Aim: the strain along [110] under uniaxial stress that brings the transverse strain of GaAs (zinc blende) to 0.60 %, within 0.06 %. Method: PBEsol in GPAW. My calculations are restricted to the settings -2.4, -1.2, +1.2 and +2.4 %, so I cannot evaluate any value in between.

I begin with a run at −1.2 % and obtain 0.29 %. The result so far is too low. Since a crystal that is stretched in one direction usually shrinks across it, I move to −2.4 %, which gives 0.58 %. With this the target is met, and I close the search after two runs.